Task: find the strain along [001] under uniaxial stress at which the volume per atom of Si7Sn3 (I-4m2) reaches 23.772 Å³, within 0.010 Å³. Calculations use PBEsol in VASP 6.6.1. The available settings are limited to -1.5, -0.75, 0, +0.75 and +1.5 %, and no runs are possible in between.

Run 1 at +0.75 %: 23.845 Å³. The result so far is too high, and stretching a crystal usually gives it more volume. On that basis the search continues with -0.75 %, which returns 23.707 Å³. The last two runs, joined by a straight line, point to roughly -0.04 %. Run at 0 %: 23.776 Å³. This is within tolerance of the target, and the search ends.